I am looking for a crystal among 8 crystals of four elements whose effective hole mass is 0.833 mₑ, within 0.050 mₑ. Each candidate is calculated in turn with r2SCAN in GPAW 26.7.0. Structural relaxation was done beforehand with r2SCAN+D3(BJ).

Earlier calculations already give the band gap for every candidate. These values are collected in the following table.

| candidate | structure | band gap (eV) |
|---|---|---|
| Al2Ga6TeSe7 | P3m1 | 0.861 |
| Al8Te3Se3S2 | Pm | 1.268 |
| NbSeSBr2 | C2/m | 1.215 |
| AgCNO | P2_1/m | 3.371 |
| Ga2In2Se3S | Cm | 1.093 |
| Ga8Te3Se3S2 | Pm | 1.095 |
| Pt2SnSe4S2 | C2 | 0.928 |
| AgBiSCl2 | Cmcm | 1.327 |

The choice is guided by earlier results for crystals of four elements. In these, crystals with a larger band gap mostly also have a larger effective hole mass.

First candidate: Al8Te3Se3S2, with an effective hole mass of 0.338 mₑ. Below target. The next choice is AgBiSCl2, with a larger band gap of 1.327 eV, giving 0.865 mₑ. That matches the target of 0.833 mₑ, and the search stops after two runs.